# Matching a target effective electron mass within crystals that contain gallium

Looking among 11 crystals that contain gallium for an effective electron mass of 0.48 mₑ within 0.02 mₑ. Effective electron mass is calculated for one candidate at a time, with PBEsol in VASP 6.6.1.

Each candidate already has a calculated band gap, listed below.

\begin{tabular}{lr}
\hline
candidate & band gap (eV) \\
\hline
YAl2GaN4 (Pm) & 2.068 \\
CsGaSe3 (P2\_1/c) & 1.611 \\
GaInHgS4 (P2) & 1.301 \\
BaAlGaCl2O3 (P-62c) & 3.170 \\
GaIn3P4 (Amm2) & 0.542 \\
Al4GaBi3O12 (R3) & 2.491 \\
Ga2O3 (Cmc2\_1) & 2.507 \\
LiGaS2 (P3m1) & 0.551 \\
Y3Sc2Ga3N8 (Cm) & 1.393 \\
Ga3As2PO12 (C2) & 3.372 \\
GaIn3P4 (Pmm2) & 0.721 \\
\hline
\end{tabular}

Earlier results for crystals that contain gallium show that those with a larger band gap mostly have a larger effective electron mass. This guides the choice.

YAl2GaN4 first: 0.26 mₑ. The value lies below the target, and a candidate with a larger band gap is taken: BaAlGaCl2O3 (3.170 eV), which gives 0.36 mₑ. That is too low, so the next candidate has a larger band gap: Ga3As2PO12, with 3.372 eV. It gives 0.49 mₑ. This is the crystal sought, found after three runs.